To find out at which biaxial strain in the (0001) plane the density of Al2PN (R3m) equals 2.80 g/cm³ within 0.01 g/cm³, a series of PBE+D3(BJ) runs was made in CP2K. The available runs cover -2, -1, 0, +1 and +2 %, and nothing in between or beyond.

We start at +1 %, which gives 2.71 g/cm³. The value so far is too low. Since stretching a crystal usually lowers its density, the next setting to try is -1 %, which gives 2.80 g/cm³. This is close enough to the target of 2.80 g/cm³, and the search ends after two runs.